# Finding the strain along [111] under uniaxial stress at which CsMgF3 (cubic perovskite) has the desired uniaxial stress

The aim is to find the strain along [111] under uniaxial stress at which the uniaxial stress of CsMgF3 (cubic perovskite) comes to -3.64 GPa, within 0.40 GPa. Calculations with PBEsol in GPAW are used for this. The runs are restricted to the settings -3, -1.5, +1.5 and +3 %. Intermediate values cannot be computed.

The first run, at -1.5 %, gives -1.90 GPa. It is known that more stretching needs more tensile stress. With the current value too high, this points to -3 % as the next setting, which gives -3.91 GPa.

The result lies within the tolerance of the target value, so the search is complete after two runs. An interpolation between the runs places the exact target of -3.64 GPa at about -2.80 %.